Using PySCF 2.15.1 with RPBE, a series of runs for GaAs (zinc blende) was made to locate the pressure that gives a minimum direct gap of 0.559 eV to within 0.030 eV. Prior to computing the properties, each structure was relaxed with PBEsol. Only the settings 0, 2, 4 and 6 GPa were accessible in the calculations.

The search begins at 6 GPa, where the result is 1.092 eV.

At the outermost setting the value already exceeded the target, which leaves settings on one side only. Of these, 2 GPa is run next, with a result of 0.739 eV.

From a straight line through the two most recent results, the target should be met at roughly 0.0 GPa. At 0 GPa, the nearest available setting, the result is 0.539 eV.

This lies within the tolerance, so the search ends here.